The electron affinity of 11 films with (100) faces that contain oxygen is calculated one candidate after another with LDA in SIESTA 5.4.2, until one is within 0.20 eV of 3.12 eV. Before the calculations, the structures were relaxed using PBEsol. From earlier calculations, the band gap of each candidate is known. The values are given in the following table.

| candidate | crystal structure | film | band gap (eV) |
|---|---|---|---|
| GeO2(100) | rutile | 13.3 Å | 1.72 |
| Zr3Se2O4(100) | – | 8 Å, Se at the surface | 1.79 |
| SiO2(100) | Pna2_1 | 12.7 Å | 2.31 |
| YScO3(100) | C2/m | 11.6 Å | 3.63 |
| ZrO2(100) | P4_2/nmc | 9.0 Å | 2.96 |
| Mg3Zn2O5(100) | C2/m | 13.0 Å | 0.29 |
| Li3Al2GaO6(100) | C2/m | 8.7 Å | 2.40 |
| WO3(100) | P4/ncc | 7.9 Å | 1.76 |
| HfVO4(100) | Cmmm | 6.5 Å | 0.17 |
| YAlO3(100) | Pnma | 8.0 Å | 3.49 |
| SrHfO3(100) | Pnma | 11.5 Å | 3.78 |

The choice was guided by earlier results for films with (100) faces that contain oxygen, in which a larger band gap mostly comes with a smaller electron affinity.

Starting with HfVO4(100), the calculated electron affinity is 5.99 eV. Because the result is too high, SiO2(100) is calculated next, as its band gap of 2.31 eV is larger. It gives 4.93 eV. The result is too high, so a crystal with a larger band gap is chosen next: YScO3(100), with 3.63 eV. It gives 2.51 eV. From the last two results, a linear estimate gives roughly 3.30 eV for the band gap. The candidate left that comes nearest is YAlO3(100) (3.49 eV). It gives 3.09 eV. The target is met by YAlO3(100), with a value of 3.09 eV.